Finding the biaxial strain in its plane that gives Mo2SeS3 (single layer) a chosen film height

We want the biaxial strain in its plane at which Mo2SeS3 (single layer) has a film height of 3.30 Å. A deviation of up to 0.01 Å is acceptable. The calculations use PBEsol in VASP 6.6.1. Only the settings -2.4, -1.2, 0, +1.2 and +2.4 % are open to us.

At +1.2 %, the first run yields 3.25 Å.

This value is too low. One run does not show which way to go. So a second run is made at -1.2 %, and it gives 3.30 Å.

The result is close enough to 3.30 Å. The search is complete after two runs.